The aim here is a minimum direct gap of 2.87 eV for InS (Pnnm), accurate to 0.02 eV, and the setting to vary is the pressure. All runs use PBE0@PBE in GPAW. Before these calculations, the structures had been relaxed with a different method, PBEsol. We should keep in mind that runs can only be made at the following settings: 0, 1, 2 and 3 GPa.

We begin at 2 GPa and obtain 2.64 eV.

That is too low, and from one run we cannot tell which way to go. So we try 0 GPa as well, which gives 2.87 eV. This result is within the tolerance, so the search is finished.